Finding the pressure that gives NaYS2 (R-3m) a specified elastic constant C11

This problem asks for the pressure that brings the elastic constant C11 of NaYS2 (R-3m) to 114.79 GPa, within 0.60 GPa. Each run is a PET-OMAD-S calculation in UPET. Runs are possible at 0, 0.5, 1 and 2 GPa, and at no intermediate or other setting.

A first run is made at 0 GPa. It gives 104.08 GPa. The first run, at the extreme setting, gave a value that was too low, which leaves only one direction open. The run at 1 GPa comes next and yields 110.92 GPa. A linear estimate from the last two results places the target at about 1.57 GPa. The closest setting available, 2 GPa, gives 115.20 GPa. The target is thus met within the tolerance, and the search concludes after three runs.